We sought the pressure at which the mean nearest-neighbour distance of SrBiSbO6 (P312) reaches 2.0480 Å within 0.0030 Å, using PET-OMat-S calculations in UPET 0.3.1. Calculations are available only at the following settings: 0, 5, 10, 15 and 20 GPa.

The first run, at 5 GPa, gives 2.0804 Å.

It is known that pressure usually brings the atoms closer together. As the value so far was too high, the search moved to 15 GPa, where the result was 2.0482 Å.

This lies within the tolerance of the target value, and the search therefore stops here.